One candidate at a time, the volume per atom is calculated with PBE in VASP 6.6.1 until one of 14 crystals of three elements gives 21.61 Å³ within 0.70 Å³. Candidates with their known mean atomic mass:

| candidate | structure | mean atomic mass (u) |
|---|---|---|
| Nb2Ni3Ag | R-3m | 78.3 |
| V6Co7Ge16 | Fm-3m | 64.8 |
| Li2CdCl4 | spinel | 38.3 |
| HfNb4N5 | I4/mmm | 62.0 |
| CdPb2Se3 | Immm | 127.3 |
| Cu2SeS3 | Pm | 50.4 |
| Ti3Si3N8 | P-6 | 24.3 |
| YScN2 | P-1 | 40.5 |
| CrNi2Pb3 | I4_1/amd | 131.8 |
| Cd5TeS4 | I-4m2 | 81.8 |
| VCrO3 | R3c | 30.2 |
| GdFe2Sb2 | I4/mmm | 102.5 |
| ZnRu2Ge | P4/mmm | 85.0 |
| LiYFe | Pnma | 50.6 |

The choice of candidate relies on earlier results for crystals of three elements, in which a higher mean atomic mass mostly came with a larger volume per atom.

Starting with VCrO3, the volume per atom comes out as 9.90 Å³. Since the value is below the target, GdFe2Sb2 follows, with its higher mean atomic mass of 102.5 u. It gives 21.13 Å³. GdFe2Sb2 meets the target with 21.13 Å³, after two runs.